At which share of Ge replaced by Si does the lattice parameter a of Ba2MgInGe2 (Pmm2) reach 4.580 Å, within 0.003 Å? Calculations with PET-MAD-S 1.6 in UPET 0.3.1 answer the question. Calculations are available only at 0, 25, 50, 75 and 100 %.

A first run at 100 % yields 4.564 Å. The search began at the end of the range of settings, where the result came out too low. This leaves settings on one side only. With 50 % the calculation gives 4.590 Å. The last two runs, joined by a straight line, point to about 69 %. The nearest setting on offer is 75 %. It gives 4.582 Å. Since the value is now within the tolerance, no further runs are needed. The search took three runs in all.